## A target shear modulus among crystals that contain sodium

This search covers 11 crystals that contain sodium. The target is a shear modulus of 20 GPa, within 1 GPa. SevenNet-0 calculations in SevenNet are run for one candidate at a time.

Earlier calculations provide one volume per atom per candidate. The table lists these values.

| candidate | structure | volume per atom (Å³) |
|---|---|---|
| BaNa3LuSe4 | P-43m | 34.6 |
| KNaNbSbO6 | F-43m | 13.0 |
| NaCu3O2 | R-3m | 14.7 |
| Na2MnZnAs2 | P-4m2 | 20.9 |
| Na2V3Cl8 | R-3m | 24.1 |
| NaBiSeS | Pmn2_1 | 25.3 |
| NaNO3 | R-3c | 13.0 |
| Na6BiSbO8 | P2 | 13.2 |
| Na5Li3HfO6 | R3 | 12.2 |
| NaHO | Pbcm | 10.1 |
| NaYBi | I4/mmm | 33.6 |

For crystals that contain sodium, earlier results link the volume per atom and the shear modulus. Where the volume per atom is larger, the shear modulus is mostly lower. This guides the selection. First, NaBiSeS is calculated. The result is 12 GPa. Too low, so we move to a smaller volume per atom. The candidate is Na2MnZnAs2, at 20.9 Å³. The calculation yields 12 GPa. The value is below the target. The next candidate needs a smaller volume per atom. NaCu3O2 has 14.7 Å³ and gives 3 GPa. Against the trend, NaCu3O2 gives a result further from the target. The search goes on, with volume per atom as a guide but not a rule. Since the result falls short, NaHO is chosen for its smaller volume per atom of 10.1 Å³. Result: 20 GPa. This crystal fulfils the target of 20 GPa. The search is complete.